Screening crystals of the Cu3Au type for a given density

Using LDA in VASP 6.6.1, the density is calculated for candidates from a set of 16 crystals of the Cu3Au type, one after another, until one reaches 18.1 g/cm³ within 0.7 g/cm³.

The table lists each candidate together with its mean atomic mass, which is already known.

```
candidate  mean atomic mass (u)
LiY3                      68.41
BaSr3                    100.05
PdTc3                     99.36
SrBe3                     28.66
La3Zn                    120.53
Zn3Ag                     76.00
Ca3Lu                     73.80
ZrRh3                     99.99
HfRh3                    121.81
Sr3Ag                     92.68
Pt3Sn                    175.99
TiRh3                     89.15
HfRe3                    184.28
Pt3Pb                    198.11
Cs3Pt                    148.45
Ag3Au                    130.15
```

For crystals of the Cu3Au type, earlier results show a general trend: where the mean atomic mass is higher, the density is mostly higher. This trend guides the choice.

The first calculation is made for Cs3Pt and yields 6.8 g/cm³. Because the last result is too low, the search moves to a crystal with a higher mean atomic mass, namely Pt3Pb (198.11 u). The result is 19.9 g/cm³. A straight line fitted to the previous two results reaches the target at a mean atomic mass of about 191.29 u. Of those not yet calculated, HfRe3 (184.28 u) comes nearest and yields 19.7 g/cm³. The value exceeds the target. The next choice is Pt3Sn, which has a lower mean atomic mass of 175.99 u, and the calculation gives 18.5 g/cm³. The search is complete: Pt3Sn gives 18.5 g/cm³, close enough to 18.1 g/cm³, after four runs.